Calculations with LDA in SIESTA are used to find out at which biaxial strain in the (0001) plane the density of Zn5Hg2TeS6 (R3m) equals 5.781 g/cm³, to within 0.010 g/cm³. No run can be made at settings other than -2, -1, 0, +1 and +2 %.

A first run is made at +2 %. It gives 5.585 g/cm³. Because stretching a crystal usually lowers its density, and the value so far is too low, the workflow moves to +1 %. This run gives 5.650 g/cm³. From the last two runs, a linear estimate puts the target at about −1.0 %. The run is made at −1 %, the nearest available setting, and gives 5.785 g/cm³. That is close enough to the target of 5.781 g/cm³, and the search stops after three runs.